## Search among crystals that contain iridium for a given density of states near the Fermi level

I searched 10 crystals that contain iridium for a density of states near the Fermi level of 0.312 states/eV per atom within 0.030 states/eV per atom. The density of states near the Fermi level of each candidate was computed individually with PBE in SIESTA 5.4.2. The structures used here had previously been relaxed with LDA.

The search draws on the known mean atomic mass of each candidate, given in this table.

| candidate | structure | mean atomic mass (u) |
|---|---|---|
| Mn3Ir | P6_3/mmc | 89.3 |
| MnIr | P4/mmm | 123.6 |
| Al6CuIr | P-6m2 | 52.2 |
| ZrAgIr4 | F-43m | 161.3 |
| ZrGaIr4 | F-43m | 155.0 |
| CoIr | R-3m | 125.6 |
| V3Ir | Pm-3n | 86.3 |
| Al6CuIrMo | I4mm | 57.1 |
| YIr2Si2 | I4/mmm | 105.9 |
| IrWO4 | Cmmm | 73.3 |

Earlier results show a tendency among crystals that contain iridium: a higher mean atomic mass mostly goes with a higher density of states near the Fermi level. This served as a guide for the choice.

A first calculation for ZrGaIr4 gave 0.943 states/eV per atom.

This is too high, so I turned to a crystal with a lower mean atomic mass: Mn3Ir, whose mean atomic mass is 89.3 u. It gave 1.035 states/eV per atom.

With Mn3Ir, the value moved away from the target instead of toward it, so the mean atomic mass cannot be the only factor. With the result too high, a lower mean atomic mass was called for, and Al6CuIrMo (57.1 u) came next, giving 0.404 states/eV per atom.

From the last two results, a linear estimate pointed to a mean atomic mass of about 52.4 u. Among the remaining candidates, Al6CuIr was closest, with 52.2 u, and its result was 0.324 states/eV per atom.

That places the crystal within the tolerance, and the search among the candidates ended there.